Of 12 crystals of space group P6_3/mmc, one was sought with a bulk modulus of 90.7 GPa, within 10.0 GPa. The bulk modulus was calculated candidate by candidate, using r2SCAN in the unnamed code.

Known from previous calculations, the volume per atom of the candidates was as follows.

```
candidate  volume per atom (Å³)
C                         5.655
Na2S                     20.096
MgWN2                     9.681
BaNbS3                   23.722
TaC                      13.029
Na2Te                    27.754
TaPbS2                   21.965
Ti2InGe                  19.397
Ag                       17.293
V4SiC3                   10.072
Zr2AlC                   17.397
Na2Se                    22.635
```

Guide for the choice: in earlier results for crystals of space group P6_3/mmc, those with a larger volume per atom mostly had a lower bulk modulus. Run 1 was on Na2Te. The bulk modulus came to 22.3 GPa. The last result was below the target. Next was BaNbS3, chosen for its smaller volume per atom of 23.722 Å³, and it gave 53.0 GPa. Linear estimate from the last two results: target at a volume per atom of about 18.771 Å³. Closest remaining candidate was Ti2InGe (19.397 Å³). Result: 92.2 GPa. The value fell within the tolerance, so the search ended with this crystal.